# Screening films that contain aluminium by ionisation energy

Goal: find which of 13 films that contain aluminium has an ionisation energy of 5.439 eV, within 0.050 eV. We calculate the ionisation energy one candidate at a time with PBE+D3(BJ) in CP2K 2026.2.

Each candidate's mean nearest-neighbour distance is known from previous calculations and listed below.

```
candidate             crystal structure                     film  mean nearest-neighbour distance (Å)
Al4SbAs3(10-10)                       –  14 Å, Sb at the surface                                 2.47
Al4As3N(10-10)                        –   14 Å, N at the surface                                 2.25
GaAlSb2(11-20)                      R3m                    4.4 Å                                 2.64
AlAs(110)                   zinc blende                   16.2 Å                                 2.45
Al2GaN3(010)                       Imm2                    4.7 Å                                 1.84
Al2GaAs2P(010)                     Imm2                    6.0 Å                                 2.41
AlGaBiAs(11-20)                     R3m                    4.3 Å                                 2.51
Al2GaB3P3N3(10-10)                 P31m                    9.6 Å                                 1.72
Al4As3P(10-10)                        –   14 Å, P at the surface                                 2.40
AlGaInSb3(11-20)                   P3m1                    4.4 Å                                 2.68
AlAgSeS(010)                         Cc                    8.3 Å                                 2.36
AlGa2In3As3P3(10-10)               P31m                   18.5 Å                                 2.46
AlGaO3(10-11)                       R-3                    8.1 Å                                 1.81
```

Earlier work on films that contain aluminium suggests a rule of thumb: where the mean nearest-neighbour distance is larger, the ionisation energy is mostly lower. We follow it here.

The first run is AlAgSeS(010), giving 5.834 eV.

Too high, so we chose AlGaBiAs(11-20), with a larger mean nearest-neighbour distance of 2.51 Å. It gives 4.883 eV.

From a straight line through the last two results, we'd want a mean nearest-neighbour distance near 2.42 Å. Al2GaAs2P(010) comes nearest (2.41 Å) and gives 5.332 eV.

The linear estimate points to a mean nearest-neighbour distance of about 2.39 Å. Closest among the rest is Al4As3P(10-10), with 2.40 Å. Result: 5.694 eV.

Stopping the search for now, with the target of 5.439 eV not reached. Based on the rule behind the search and the results in hand, the crystal would need a mean nearest-neighbour distance in the range 2.40 Å to 2.41 Å, and none of the remaining candidates is in that range. The closest value came from Al2GaAs2P(010): 5.332 eV.